### Selection from crystals of space group I4/mmm that contain oxygen by net spin moment per atom

Calculations with PBE in Quantum ESPRESSO 7.5 were made, one candidate at a time, to find which of 12 crystals of space group I4/mmm that contain oxygen had a net spin moment per atom of 1.442 μB within 0.030 μB. The table below lists the volume per atom of each candidate, taken from earlier calculations.

| candidate | volume per atom (Å³) |
|---|---|
| SrCaCr2O4 | 13.13 |
| Sr2RuO4 | 13.87 |
| Fe2NiO3 | 9.62 |
| Sr2VO4 | 13.34 |
| Ca3Ru2O7 | 12.54 |
| La2CoO4 | 13.50 |
| Mg2CrO4 | 10.55 |
| Ba3Ru2O7 | 14.76 |
| Na2Ti2Sb2O | 20.73 |
| Sr4Fe2NiPtO12 | 11.87 |
| Sr3Ru2O7 | 13.42 |
| CrCd2O4 | 11.90 |

Among crystals of space group I4/mmm that contain oxygen, earlier results had shown that the net spin moment per atom was mostly smaller where the volume per atom was larger. The candidates were picked with this in mind.

1. The calculation for Ca3Ru2O7, taken first, gave 0.332 μB.
2. Since the value fell short of the target, Fe2NiO3, with its smaller volume per atom of 9.62 Å³, was taken next, giving 1.432 μB.

This crystal met the target within the tolerance, so the search ended here.